We want the volume per atom of MgCdPI (P3m1) to come to 30.599 Å³, within 0.040 Å³, and ask which biaxial strain in the (0001) plane achieves this. The answer comes from PBE+D3(BJ) calculations in GPAW. We can carry out runs at -1, -0.5, 0, +0.5 and +1 % and at no other settings.

Starting at 0 %, we find 30.389 Å³. So far the value is too low. Physics gives a clear hint here: stretching a crystal usually gives it more volume. Following that hint, we move to +0.5 % and obtain 30.626 Å³. This result lies within the tolerance, which completes the search.